Sheets that contain sulfur with a prescribed minimum direct gap

The target is a minimum direct gap of 1.219 eV, within 0.050 eV, among 12 sheets that contain sulfur. Each candidate is calculated in turn with PBE+D3(BJ), using the unnamed code. Each candidate's mean nearest-neighbour distance, taken from earlier calculations, is shown in the following table.

| candidate | form | mean nearest-neighbour distance (Å) |
|---|---|---|
| Sb4Te3S3 | single layer | 2.753 |
| InBi2SbTe4S2 | 3 layers | 2.879 |
| Sn3Se5S | 4 layers | 2.681 |
| ZrHfS4 | 3 layers | 2.544 |
| ZrHf2TiS8 | 3 layers | 2.494 |
| Hf3SeS5 | 2 layers | 2.549 |
| MoS2 | single layer | 2.403 |
| GeSnSe3S | 2 layers | 2.545 |
| WMoS4 | 2 layers | 2.403 |
| Nb2SeS3Br4 | 3 layers | 2.429 |
| Hf2Se3S | 2 layers | 2.614 |
| In4TeSe2S | 2 layers | 2.644 |

In earlier results for sheets that contain sulfur, crystals whose mean nearest-neighbour distance is larger mostly had a smaller minimum direct gap. The search follows this rule within the family. The first candidate is ZrHfS4, with a minimum direct gap of 1.001 eV. With the result too low, ZrHf2TiS8 is chosen for its smaller mean nearest-neighbour distance of 2.494 Å. It returns 0.557 eV. The rule of thumb fails for ZrHf2TiS8, whose result moved away from the target. The search continues with this in mind, as mean nearest-neighbour distance is not all that matters. With the result too low, WMoS4 is chosen for its smaller mean nearest-neighbour distance of 2.403 Å. It returns 1.668 eV. On a straight line through the previous two results, the target falls at a mean nearest-neighbour distance of about 2.440 Å. Next is Nb2SeS3Br4 (2.429 Å), giving 1.187 eV. The search ends here, since this crystal meets the target of 1.219 eV.